Calculations with PBEsol in GPAW 26.7.0 are used, one candidate at a time, to find which of 9 films that contain vanadium reaches a minimum direct gap of 0.7 eV, allowing 0.1 eV.

The following table gives, for each candidate, the mean nearest-neighbour distance obtained in earlier calculations.

\begin{tabular}{lrrr}
\hline
candidate & crystal structure & film & mean nearest-neighbour distance (Å) \\
\hline
BiVO4(001) & I4\_1/a & 8.7 Å & 1.83 \\
VAlC2(11-20) & R3m & 9.8 Å & 1.87 \\
VGaC2(11-20) & R3m & 6.5 Å & 1.88 \\
VSbTe4(100) & Pmn2\_1 & 3.6 Å & 2.53 \\
KVSe2(001) & C2/c & 7.8 Å & 2.53 \\
MgV2O6(110) & C2/m & 13.0 Å & 1.72 \\
NbVBi2O8(100) & I-4m2 & 3.7 Å & 1.85 \\
YVO4(110) & I4\_1/amd & 10.1 Å & 1.80 \\
NbVO5(010) & Cm & 9.3 Å & 1.73 \\
\hline
\end{tabular}

Among films that contain vanadium, a larger mean nearest-neighbour distance has generally gone together with a smaller minimum direct gap in earlier results, which helps to decide which candidate to try.

First to be calculated is BiVO4(001), which comes out at 1.9 eV. As the result is too high, the search moves to a larger mean nearest-neighbour distance and takes VSbTe4(100) (2.53 Å), which comes out at 0.6 eV. The value is close enough to the target of 0.7 eV, so the search ends with this crystal.